One candidate at a time, PBEsol calculations in SIESTA 5.4.2 give the ionisation energy of 11 sheets that contain molybdenum, until one reaches 5.50 eV within 0.04 eV.

The mean nearest-neighbour distance of each candidate is known from earlier calculations:

```
candidate	mean nearest-neighbour distance (Å)
WMoSe4	2.5444
WMo2Te2S4	2.4648
ZrMo2O8	1.7916
MoTe2	2.7334
WMoTe4	2.7540
MoSe2	2.5411
MoSeS	2.4507
WMoS4	2.4030
WMo2Se2S4	2.4267
HfMoSnS6	2.4612
Mo2SeS3	2.4211
```

Earlier results for sheets that contain molybdenum show that those with a larger mean nearest-neighbour distance mostly have a lower ionisation energy, which guides the choice.

First, MoTe2 is calculated: 4.97 eV. Too low, so we move to a smaller mean nearest-neighbour distance: MoSe2, with 2.5411 Å, gives 5.52 eV. This is within tolerance of the target, 5.50 eV, so this crystal is the one sought. The search took two runs.